### The biaxial strain in the (010) plane that gives B6PN5 (Cm) a chosen strain normal to the plane

For B6PN5 (Cm), the strain normal to the plane depends on biaxial strain in the (010) plane. The aim is a value of -1.1 %, within 0.1 %. The calculations are done with MACE-MPA-0 in MACE 0.3.16. The settings at which a calculation may be performed are restricted to -2, -1, +1 and +2 %.

The first result is 1.2 %. It comes from the run at -2 %. So far the result was too high. It is known that a crystal that is stretched in a plane usually gets thinner across it. That pointed to +1 % as the next setting. The run gave -0.6 %. A straight line through the last two runs reaches the target at about +1.8 %. The nearest available setting is +2 %. It gives -1.1 %. The target is met within the tolerance. That ends the search after three runs.